### Adjusting the pressure to set the density of SiGe2 (Imm2)

We sought the pressure at which the density of SiGe2 (Imm2) reaches 4.672 g/cm³, within 0.020 g/cm³, using LDA calculations in CP2K. Runs can be carried out only at 0, 2, 4 and 8 GPa, with no intermediate settings.

The first run, at 0 GPa, gives 4.572 g/cm³. It is known that pressure raises the density. As the value reached so far is too low, the search moves to the side this points to, where 4 GPa gives 4.779 g/cm³. From a straight line through the last two points, the target should lie at roughly 1.9 GPa. The run at 2 GPa, the nearest setting available, yields 4.680 g/cm³. The value is within the tolerance, which ends the search.